### The substitution energy of oxygen-doped crystals that contain nitrogen and a search for a target value

This part looks for a crystal among 13 oxygen-doped crystals that contain nitrogen whose substitution energy is -1.0 eV, with a tolerance of 0.1 eV. Candidates are calculated one after the other with LDA, using VASP 6.6.1.

Earlier calculations give the distance to the site's neighbours for every candidate, as shown in the following table.

| candidate | crystal structure | defect | mean distance to neighbours (Å) |
|---|---|---|---|
| KWN2F | P4/mmm | O-doped, cell of 30 atoms | 1.8838 |
| AlGaB2N4 | P3m1 | O-doped, cell of 32 atoms | 1.4290 |
| MgSiN2 | Pna2_1 | O-doped, cell of 32 atoms | 1.8042 |
| HfTaN2 | P-6m2 | O-doped, cell of 36 atoms | 2.2432 |
| Ga2PN | P-4m2 | O-doped, cell of 32 atoms | 2.1254 |
| Si3N4 | P31c | O-doped, cell of 28 atoms | 1.8088 |
| GaInN2 | P3m1 | O-doped, +0.75% biaxial strain in the (0001) plane, cell of 36 atoms | 2.1058 |
| BN | wurtzite | O-doped, cell of 36 atoms | 1.6521 |
| Al2PN | P3m1 | O-doped, cell of 36 atoms | 2.1574 |
| HfWN | P31m | O-doped, cell of 27 atoms | 2.1500 |
| Si9Ge3N16 | P1 | O-doped, cell of 28 atoms | 1.8139 |
| ZrTiN2 | R-3m | O-doped, cell of 32 atoms | 2.2500 |
| Ti2CN | R-3m | O-doped, cell of 28 atoms | 2.1694 |

For oxygen-doped crystals that contain nitrogen, previous calculations suggest that a larger distance to the site's neighbours usually goes together with a smaller value of the substitution energy. The search made use of this trend.

1. The first candidate is O-doped Al2PN, and its substitution energy comes out as -1.8 eV.
2. This is too low, so the next candidate has a smaller distance to the site's neighbours: O-doped GaInN2, with 2.1058 Å. It gives -2.2 eV.
3. The result for O-doped GaInN2 moved away from the target, against the rule of thumb, so the distance to the site's neighbours is not all that counts. The search goes on from here. Since the result is below the target, a crystal with a smaller distance to the site's neighbours is chosen next. This is O-doped KWN2F, whose distance to the site's neighbours is 1.8838 Å, and it gives -0.9 eV.

This is within the tolerance of the target, so this crystal is the one that was looked for.